Here the question is which crystal among 12 crystals of space group R3m reaches a maximum zone-centre phonon frequency without LO shift of 675.24 cm⁻¹, within 10.00 cm⁻¹. We calculate the maximum zone-centre phonon frequency without LO shift candidate by candidate with PET-MAD-S 1.6 in UPET 0.3.1. For each candidate we already know the mean atomic mass, as listed below.

| candidate | mean atomic mass (u) |
|---|---|
| ZnHgTeS | 106.4 |
| AlSbP2 | 52.7 |
| Hf4Te3SeS4 | 108.7 |
| BeSnAs2 | 69.4 |
| Si9GeSn6 | 64.9 |
| HfMoSiC | 78.6 |
| YSc2GaN4 | 38.1 |
| TaSi4C5 | 35.3 |
| Al3Ga4InSb8 | 90.5 |
| Ga3InSb2N2 | 74.4 |
| GaCuTeS | 73.2 |
| HfTiSiN | 67.1 |

For crystals of space group R3m, earlier results suggest that a higher mean atomic mass mostly goes with a lower maximum zone-centre phonon frequency without LO shift. This trend helps us decide which candidate to try next. Our first choice is Si9GeSn6. Its maximum zone-centre phonon frequency without LO shift is 472.90 cm⁻¹. That falls short of the target, so we move to YSc2GaN4, which has a lower mean atomic mass of 38.1 u. The calculation gives 672.26 cm⁻¹. This crystal is therefore the one we were looking for, and the search ends here.